Candidates are taken from 8 crystals that contain silver and calculated one by one with SevenNet at the SevenNet-0 level, until one has a density within 0.2 g/cm³ of 9.4 g/cm³. Mean atomic mass of the candidates, known in advance:

```
candidate          mean atomic mass (u)
AgPd (WC type)                    107.1
AgPt (WC type)                    151.5
Ag2HgSiTe3O (Cm)                  105.4
Zn2Ag (I4/mcm)                     79.5
Na2LiAg2F5 (Imm2)                  36.4
CuAg (WC type)                     85.7
Ag6AuPd (P4/mmm)                  118.8
Mg2CdAg (Heusler)                  67.2
```

In earlier results for crystals that contain silver, mean atomic mass and density mostly rise together: a higher mean atomic mass means a higher density. This informs which candidate is tried.

First calculated: AgPd, with a density of 10.7 g/cm³. The result exceeds the target. The next choice, CuAg, has a lower mean atomic mass of 85.7 u and gives 9.3 g/cm³. This is the crystal being searched for, and the search ends.